The volume per atom of PtSe2 (CdI2 type) as a function of biaxial strain in the (0001) plane

My aim in this section is to find the biaxial strain in the (0001) plane at which PtSe2 (CdI2 type) attains a volume per atom of 20.75 Å³, to within 0.01 Å³. The calculations were done with vdW-DF-C09, using SIESTA. The available data are limited to the settings -1.2, 0, +1.2 and +2.4 %.

The first run, at -1.2 %, gives 20.46 Å³. The value so far is too low. Since stretching a crystal usually gives it more volume, I move to 0 %, which gives 20.53 Å³.

The direction was right, the distance too small. Going on to +2.4 %, I find 20.75 Å³. With 20.75 Å³ at +2.4 %, the target is reached, after three runs in all.